Among 11 crystals that contain cadmium, we looked for a formation energy of −0.756 eV/atom, within 0.050 eV/atom. The formation energy was computed with PBE+D3(BJ) in VASP for one candidate at a time.

The candidates and their volume per atom, taken from earlier calculations, are given below.

| candidate | structure | volume per atom (Å³) |
|---|---|---|
| CdH2O2 | P3m1 | 10.629 |
| Be3CdO4 | I-42m | 8.789 |
| Mg3CdO4 | P4mm | 12.274 |
| CdSnO2 | P4mm | 17.027 |
| Cd2GeSnO6 | R3 | 11.655 |
| CdGeBr6 | R3 | 29.552 |
| ZnCdP2O6 | R3 | 14.957 |
| CdPbO2 | P4mm | 17.739 |
| CdCl2 | P-4m2 | 28.410 |
| Cd2Hg2I5Cl3 | Pmm2 | 35.298 |
| CdHgPCl | R3m | 28.081 |

We guided the choice by a trend seen in earlier results for crystals that contain cadmium. Those with a larger volume per atom mostly show a higher formation energy. We began with CdCl2, which gives −1.102 eV/atom. To raise the result, we chose Cd2Hg2I5Cl3, whose volume per atom is larger (35.298 Å³). This gives −0.769 eV/atom. This is the crystal that was sought.